This page records a search for the strain along [100] under uniaxial stress that brings the volume per atom of Ti2NbCo9 (Cmmm) to 11.427 Å³ (tolerance 0.010 Å³), using PET-MAD-S 1.6 in UPET 0.3.1. I have 0, +1.2, +2.4 and +3.6 % to choose from when setting up runs, and nothing in between.

Starting at +1.2 %, I get 11.361 Å³.

The result so far is too low. Since stretching a crystal usually gives it more volume, I moved to +2.4 %, which gives 11.424 Å³. That is close enough to 11.427 Å³, so I ended the search here.